Goal: a mean nearest-neighbour distance of 2.80 Å, within 0.03 Å, among 11 crystals of space group Immm that contain sulfur. The mean nearest-neighbour distance comes from PBE calculations in VASP, one candidate at a time.

The mean atomic mass of each candidate is already known and is listed below.

```
candidate  mean atomic mass (u)
NbPS                       52.0
Pb3Se2S                   135.3
La3SeS2                    93.3
Rb2PtS2                    86.0
Sn5SeS4                    80.1
LaY2S3                     68.8
Pb7Se5S2                  136.4
ZrNbGe2S8                  48.8
Mg2ZnS3                    35.0
ZrHf3S8                    73.6
Li2PdS2                    36.9
```

For crystals of space group Immm that contain sulfur, earlier results suggest that a higher mean atomic mass mostly goes with a larger mean nearest-neighbour distance, and the choice of candidates follows this.

I start with Mg2ZnS3, which gives 2.58 Å. The value falls short, so I move to ZrHf3S8, where the mean atomic mass is higher (73.6 u). It gives 2.51 Å. Against the tendency, ZrHf3S8 moved the value away from the target. Mean atomic mass is clearly not all that counts. I continue. Since the value is too low, a higher mean atomic mass is needed. La3SeS2 has 93.3 u and gives 2.94 Å. A straight line through the last two results puts the target at a mean atomic mass of about 86.9 u. Of those left, Rb2PtS2 comes nearest (86.0 u). It gives 2.81 Å. The search is complete after four runs, since this crystal is the one that was looked for.